The task is to find the pressure at which HfSn3O8 (P-4m2) has a lattice parameter c of 10.7502 Å, to within 0.0300 Å. The answer is sought through PBE calculations in VASP. Calculations are available at the following settings only: 0, 4, 8 and 16 GPa.

The initial run is made at 8 GPa and gives 10.6188 Å. It is known that pressure usually shortens the lattice parameters. With the current value too low, the appropriate next setting is therefore 4 GPa, giving 10.7516 Å.

This falls within the tolerance of the target, so the search ends. The runs, interpolated, put exactly 10.7502 Å at a setting of about 4.04 GPa.